### Search among point defects in crystals that contain nitrogen for a target defect formation energy

Target: a defect formation energy of 2.2 eV, within 0.3 eV. Candidates: 16 point defects in crystals that contain nitrogen. Each is calculated in turn with PBE in VASP 6.6.1. From earlier calculations, the candidates have the following values of outward shift of the neighbours.

| candidate | crystal structure | defect | mean outward shift of neighbours (Å) |
|---|---|---|---|
| Al3GaIn2N6 | P3m1 | N vacancy (site 6 of 6), cell of 35 atoms | -0.08 |
| NiN2O6 | Pa-3 | O vacancy, cell of 35 atoms | -0.06 |
| ScAl2N3 | P-3m1 | N vacancy (next to 1 Al and 4 Sc), cell of 35 atoms | 0.01 |
| ScAlN2 | R-3m | Al-on-Sc antisite, cell of 28 atoms | -0.08 |
| AlGaIn2N4 | Cm | Al vacancy, cell of 31 atoms | 0.36 |
| Ta2NbN3 | P-6 | Nb vacancy, cell of 35 atoms | 0.06 |
| Sc2Al3InN6 | Amm2 | Sc vacancy (site 1 of 2), cell of 23 atoms | 0.07 |
| AlWCN | P3m1 | C vacancy, cell of 35 atoms | -0.16 |
| TiMoN2 | P-3m1 | Ti-on-Mo antisite, +0.5% biaxial strain in the (0001) plane, cell of 36 atoms | -0.03 |
| YSc2InN4 | P4mm | N vacancy (next to 1 In, 1 Sc and 4 Y), cell of 31 atoms | 0.03 |
| HfTi4N5 | C2/m | N vacancy (next to 6 Ti), cell of 29 atoms | 0.11 |
| ScInN2 | Pmmn | N vacancy (next to 4 In and 2 Sc), cell of 31 atoms | 0.00 |
| Ta4Nb2CN5 | Pm | N vacancy (site 3 of 5), cell of 23 atoms | 0.00 |
| Al3InN4 | Pm-3m | Al vacancy, cell of 31 atoms | 0.19 |
| Si2Ge3SnN8 | Pm | N vacancy (site 8 of 8), cell of 27 atoms | -0.04 |
| Ti4CN3 | P4/mmm | C-on-N antisite (site 2 of 2), cell of 32 atoms | -0.02 |

The choice follows a trend seen in earlier results for point defects in crystals that contain nitrogen. There, a larger outward shift of the neighbours mostly means a higher defect formation energy. Run 1 is the C-on-N antisite in Ti4CN3. Its defect formation energy comes out as 1.6 eV. This is too low. The next candidate is the N vacancy in ScAl2N3, whose outward shift of the neighbours is larger, at 0.01 Å. It gives 3.8 eV. This is too high. The next candidate is the N vacancy in ScInN2, whose outward shift of the neighbours is smaller, at 0.00 Å. It gives 2.0 eV. This crystal meets the target. Done.